AlAs (wurtzite): the thickness of a film with (10-10) faces that gives a chosen band gap

Goal: the thickness of a film with (10-10) faces at which the band gap of AlAs (wurtzite) reaches 1.57 eV, within 0.02 eV. Calculations use PBE in GPAW. The available settings are 3.5, 7, 10.5 and 14 Å. No others can be run.

The search starts at 14 Å, which gives 1.48 eV. Run one was at an extreme setting. The value was below the target. Only one direction is left to search. 7 Å was tried next. Result: 1.62 eV.

7 Å and 14 Å bracket the target. So 10.5 Å is tried next. Result: 1.57 eV. The target was 1.57 eV. This result is within the tolerance. No further runs are needed.